## Tuning the in-plane stress of CoNiSi4 (Pmmn) through the biaxial strain in the (100) plane

To find the biaxial strain in the (100) plane at which CoNiSi4 (Pmmn) attains an in-plane stress of −4.9 GPa, within 1.0 GPa, we performed a series of PBEsol calculations with VASP. Since runs are possible only at -3, -1.5, +1.5 and +3 %, the answer is restricted to these values.

Starting at +3 %, we obtain 8.6 GPa. It is known that more stretching needs more tensile stress. As the current result was too high, this pointed to +1.5 % as the next setting, and the run there gave 4.5 GPa. From a linear estimate through the previous two runs, the target should lie at about −1.9 %. The closest setting that can be used is −1.5 %, and it gives −5.3 GPa. The result is thus within the tolerance, and the search concluded after three runs in total.